Search for a target minimum direct gap among crystals that contain thallium

Among 14 crystals that contain thallium, one with a minimum direct gap of 1.95 eV within 0.10 eV is sought. Candidates are calculated one after another using PBEsol in the unnamed code. Each candidate's formation energy has been determined in earlier calculations. The values are as follows.

| candidate | structure | formation energy (eV/atom) |
|---|---|---|
| Tl2SiF6 | Fm-3m | -2.6463 |
| KTlTe | Pnma | -0.6146 |
| Tl2HgSiTe4 | I-42m | -0.1791 |
| ScTlS2 | P6_3/mmc | -1.4177 |
| Tl2CuAuO2 | C2/m | -0.3484 |
| TlCu7O4 | C2/m | -0.3996 |
| TaTlO3 | Pbcm | -2.0839 |
| NbTlO3 | Pbcm | -2.0202 |
| RbTlTe | Pnma | -0.6148 |
| NbTlO4 | P2/c | -1.8973 |
| Na2TlAgO2 | I4mm | -0.8124 |
| YTlTe2 | I4/mcm | -0.8215 |
| YTlO3 | R32 | -2.1263 |
| Ba2NaTlI6 | P4/mmm | -1.3620 |

Among crystals that contain thallium, a higher formation energy has in earlier results mostly gone together with a smaller minimum direct gap, and the selection follows this relation.

Calculated first, Tl2HgSiTe4 has a minimum direct gap of 0.37 eV.

A result below the target calls for a crystal with a lower formation energy. The next candidate, ScTlS2 (-1.4177 eV/atom), gives 1.52 eV.

A straight line through the last two results places the target at a formation energy of about -1.8808 eV/atom. Of the remaining candidates, NbTlO4 comes closest (-1.8973 eV/atom) and gives 2.36 eV.

The search ended without a match. The results so far and the rule that guided the search place the wanted crystal at a formation energy between -1.8973 eV/atom and -1.4177 eV/atom, but none of the untried candidates lies in that range. The closest result was that of NbTlO4, at 2.36 eV.